A screen of crystals of space group Pmn2_1 that contain tin by mean nearest-neighbour distance

Which of 11 crystals of space group Pmn2_1 that contain tin has a mean nearest-neighbour distance of 2.701 Å, within 0.020 Å? This is answered by calculating the mean nearest-neighbour distance of one candidate at a time, with r2SCAN in VASP. Each candidate's mean atomic mass was available from the start and is listed below.

| candidate | mean atomic mass (u) |
|---|---|
| CdSnP2 | 73.27 |
| CdSnSb2 | 118.66 |
| ZnAg2SnS4 | 66.01 |
| Pd2SiSn | 89.91 |
| Si2Ge3Sn | 65.46 |
| CuAg2Sn | 99.50 |
| CdSnO2 | 65.78 |
| InCuAgSn | 101.24 |
| CdAg2SnS4 | 71.89 |
| Cu2ZnSnS4 | 54.93 |
| Pd2GeSn | 101.05 |

The choice of candidates is guided by earlier results for crystals of space group Pmn2_1 that contain tin. In these, a higher mean atomic mass has mostly come with a larger mean nearest-neighbour distance. CdSnSb2 is calculated first, with a result of 2.800 Å. That is above the target. The next candidate therefore has a lower mean atomic mass: Pd2GeSn, at 101.05 u, which gives 2.579 Å. Too low, so the next choice is InCuAgSn, whose mean atomic mass is higher (101.24 u). The result is 2.704 Å. The search stops here, since this crystal is the one that was looked for.